Goal: find the share of Cd replaced by Mg that brings the mean nearest-neighbour distance of CdTe (wurtzite) to 2.7864 Å within 0.0007 Å, using PET-OMAD-S calculations in UPET 0.3.1. For this check, calculations are possible at 0, 25, 50, 75 and 100 % only, and I cannot add intermediate settings.

The first run, at 100 %, gives 2.7847 Å. I began at one end of the available settings. The value was too low, so the only settings left to try were on one side, and I continued with 50 %. It gave 2.7925 Å. The runs at 50 % and 100 % bracket the target. The next run, at 75 %, gives 2.7884 Å. I have to report that none of the settings fits. 75 % and 100 % are neighbours and bracket 2.7864 Å, but both are outside tolerance. Of the two, 100 % is closer at 2.7847 Å. A linear estimate between them gives about 89 %.